For BN (zinc blende), the mean nearest-neighbour distance depends on strain along [001] under uniaxial stress. The aim is a value of 1.5653 Å, within 0.0008 Å. The calculations are done with r2SCAN in the unnamed code. The settings at which a calculation may be performed are restricted to 0, +1.2, +2.4 and +3.6 %.

The first run is at 0 %. It gives 1.5631 Å.

So far the result was too low. It is known that stretching a crystal usually moves its atoms apart. That pointed to +1.2 % as the next setting. The run gave 1.5672 Å.

Between 0 % and +1.2 % there is no other setting. The target, 1.5653 Å, falls between their results. Neither is close enough. The best result is 1.5672 Å, from +1.2 %. Interpolating linearly gives an estimate of about +0.6 %.